## Finding the right maximum zone-centre phonon frequency without LO shift among elemental crystals

We have 12 elemental crystals to choose from. We want one with a maximum zone-centre phonon frequency without LO shift of 275.7 cm⁻¹, give or take 10.0 cm⁻¹. Each candidate is calculated in turn with MACE-MPA-0 in MACE. First, the bulk modulus of every candidate. Earlier calculations give these values:

```
candidate  structure  bulk modulus (GPa)
C            diamond                 359
Sn          I4_1/amd                  46
Ru               hcp                 355
Si          P6_3/mmc                  86
Ge           diamond                  73
Si          I4_1/amd                 100
Na               hcp                   8
Sb              R-3m                  37
Co               hcp                 201
Sn          P6_3/mmc                  39
Mg               hcp                  38
Ag               hcp                  80
```

Earlier results give us a rule of thumb for elemental crystals. When the bulk modulus is higher, the maximum zone-centre phonon frequency without LO shift is mostly higher too. This guides which candidate we try.

We start with Na. The result is 120.6 cm⁻¹.

That is too low. So next we pick a crystal with a higher bulk modulus: Ge, at 73 GPa. It gives 274.0 cm⁻¹.

The calculation for Ge gives 274.0 cm⁻¹, which meets the target. The search took two runs.